Aim: among 11 crystals that contain cadmium, find one with an elastic constant C13 of 27 GPa, within 1 GPa. Candidates are calculated one by one with PET-OMat-S+D3(BJ) in UPET 0.3.1. Known volume per atom per candidate, taken from previous calculations:

| candidate | volume per atom (Å³) |
|---|---|
| Cd2AsI (R3m) | 33.04 |
| Zn3CdSe2S2 (P3m1) | 22.40 |
| ZnCdHgTe3 (P3m1) | 32.63 |
| MgCdSn2As4 (I-4) | 27.88 |
| Cd4TeSe2S (P-42m) | 29.21 |
| MgZn2Cd2Te5 (R3m) | 31.71 |
| CdHg4Te5 (I-4m2) | 35.09 |
| Ga2CdSnAs4 (I-42m) | 25.56 |
| Cd4Te2SeS (P-42m) | 30.65 |
| Zn2CdTe2Se (P3m1) | 28.33 |
| CdHgTeS (P3m1) | 30.05 |

Earlier results for crystals that contain cadmium show that a larger volume per atom mostly goes with a lower elastic constant C13. This guides the choice of the next candidate.

First candidate: MgZn2Cd2Te5, with an elastic constant C13 of 29 GPa.

Since the value is above the target, ZnCdHgTe3 follows, with its larger volume per atom of 32.63 Å³. It gives 27 GPa.

This crystal is the one sought. Search complete.